The question is which biaxial strain in the (100) plane gives Mg2Zn2SeS3 (Amm2) a strain normal to the plane of −0.6 %, to within 0.2 %. I answered it with PBE calculations in VASP 6.6.1. Runs are only available at -2, -1, +1 and +2 %.

First run at −2 %, result 1.7 %. The value is too high, and since a crystal that is stretched in a plane usually gets thinner across it, the next run uses +1 %. It gives −0.7 %. This hits the target: −0.7 % at +1 %, after two runs in total. An interpolation between the runs puts exactly −0.6 % at about +0.88 %.